At what pressure does the density of HfN (rock salt) reach 13.71 g/cm³, within 0.06 g/cm³? We answer this with PBE calculations in the unnamed code. Runs are limited to -2, -1, 0, 3, 7, 15, 30, 50, 75 and 100 GPa, and no intermediate settings are available.

The initial calculation at 0 GPa yields 13.59 g/cm³. Physically, pressure raises the density. As the value so far is too low, the next run was made with 30 GPa, which yields 14.92 g/cm³. From the last two runs, a linear estimate puts the target at roughly 2.7 GPa. The run at 3 GPa, the nearest available setting, gives 13.74 g/cm³. At 3 GPa we obtain 13.74 g/cm³, which meets the target. In total, three runs were needed.